I search for the biaxial strain in the (0001) plane that gives GaIn2N3 (P-3m1) a volume per atom of 11.36 Å³ (tolerance 0.03 Å³), calculating with PBEsol in VASP 6.6.1. The settings available to me are -2, -1, 0, +1 and +2 %, and no others.

I start at 0 %, which gives 11.51 Å³. Stretching a crystal usually gives it more volume. With the current value too high, that points me to -1 %, and the run there gives 11.34 Å³. That is within the tolerance, so I stop here after two runs. For exactly 11.36 Å³, interpolation between the runs gives a setting of about -0.88 %.